For Al4SbAsP2 (Pmm2), the pressure is sought at which the density comes to 3.54 g/cm³ (within 0.01 g/cm³). Calculations with PBEsol in GPAW were used for this. Runs can only be performed at the following settings: 0, 1.5, 3 and 6 GPa.

Starting at 0 GPa, the result is 3.30 g/cm³. The value so far is too low. Since pressure raises the density, the next run uses 1.5 GPa, which gives 3.37 g/cm³.

A straight line through the last two runs reaches the target at about 5.1 GPa. The nearest available setting is 6 GPa, which gives 3.54 g/cm³. That lies within the tolerance, and no further runs were needed.